### A search among crystals that contain molybdenum for a given minimum direct gap

This section reports on a search among 9 crystals that contain molybdenum for one with a minimum direct gap of 1.42 eV, with a tolerance of 0.03 eV. Each candidate is calculated in turn with MS2 in VASP 6.6.1. All calculations start from structures that had previously been relaxed with rev-vdW-DF2. The search can draw on the mean atomic mass, which is known for each candidate and listed below.

| candidate | mean atomic mass (u) |
|---|---|
| MoTe2 (P6_3/mmc) | 117 |
| Mo4Te3Se5 (Pm) | 97 |
| MoS2 (P6_3/mmc) | 53 |
| W2Mo2Te5Se3 (P3m1) | 120 |
| WMoTe4 (P-6m2) | 132 |
| MoTeSe (P6_3mc) | 101 |
| WMoTe3Se (P3m1) | 124 |
| MoSe2 (P6_3/mmc) | 85 |
| WMoTe3S (Pmc2_1) | 116 |

Earlier results for crystals that contain molybdenum show that those with a higher mean atomic mass mostly have a smaller minimum direct gap, and this guides the choice of candidates. The first candidate is MoTeSe, whose minimum direct gap comes out as 1.26 eV. The result lies below the target. Accordingly, MoSe2 was selected, whose mean atomic mass of 85 u is lower. Its calculation yielded 1.43 eV. This crystal is therefore the one sought, and the search is concluded after two runs.